### Selection by estimated Vickers hardness from crystals that contain silicon

Which of 11 crystals that contain silicon has an estimated Vickers hardness of 9.3 GPa, within 0.2 GPa? Estimated Vickers hardness is calculated for one candidate at a time with r2SCAN in the unnamed plane-wave code. Values of the formation energy, known from earlier calculations, are:

| candidate | formation energy (eV/atom) |
|---|---|
| Si13Sn (R3) | 0.035 |
| SiGe6Sn5 (P31m) | 0.053 |
| Si9Ge2Sn (Cm) | 0.051 |
| SiSn (R-3m) | 0.252 |
| SiC (zinc blende) | -0.356 |
| Si9Ge2Sn (P31m) | 0.064 |
| Si9Ge2Sn (Fmm2) | 0.153 |
| Si6Ge5Sn (P31m) | 0.054 |
| Si9GeSn2 (Fmm2) | 0.183 |
| Si4Ge5Sn (I-4m2) | 0.052 |
| Si7Ge4C (Cm) | 0.187 |

For crystals that contain silicon, earlier results indicate that the estimated Vickers hardness is mostly lower where the formation energy is higher. Candidates are selected accordingly.

The first candidate is Si9Ge2Sn (Fmm2). Its estimated Vickers hardness is 7.0 GPa. The value is too low. Si9Ge2Sn (P31m), whose formation energy is lower at 0.064 eV/atom, is calculated next and gives 9.2 GPa. With 9.2 GPa, Si9Ge2Sn (P31m) meets the target of 9.3 GPa after two runs.